Can one of 9 films with (11-20) faces reach an ionisation energy of 6.02 eV? A match within 0.10 eV counts. We test candidates one after another with r2SCAN, run in GPAW 26.7.0.

The band gap of every candidate is already known from earlier calculations. Here they are.

| candidate | crystal structure | film | band gap (eV) |
|---|---|---|---|
| Rb2PdC2(11-20) | P-3m1 | 10.7 Å | 1.33 |
| BaS(11-20) | NiAs type | 6.6 Å | 1.85 |
| Hg2TeSe(11-20) | R3m | 6.9 Å | 0.96 |
| In2AsP(11-20) | P3m1 | 8.4 Å | 1.60 |
| Na2PdC2(11-20) | P-3m1 | 4.5 Å | 1.48 |
| AlAs(11-20) | wurtzite | 18.0 Å | 1.88 |
| PbClF(11-20) | P6_3/mmc | 6.4 Å | 3.73 |
| CdSe(11-20) | wurtzite | 4.3 Å | 2.52 |
| SiGe(11-20) | P-6m2 | 7.8 Å, H-capped | 1.76 |

Earlier results for films with (11-20) faces show a pattern. Those with a larger band gap mostly have a higher ionisation energy. This guides the choice of the next candidate.

The first candidate is SiGe(11-20). Its ionisation energy comes out at 4.90 eV.

To bring the value up, we need a larger band gap. CdSe(11-20) has 2.52 eV and gives 6.16 eV.

Too high. AlAs(11-20) has a smaller band gap, namely 1.88 eV, so it comes next. It gives 5.57 eV.

The search ends here without a match. Going by the results so far and the rule behind the search, the wanted crystal should have a band gap between 1.88 eV and 2.52 eV. None of the untried candidates falls in that range. The closest result came from CdSe(11-20), at 6.16 eV.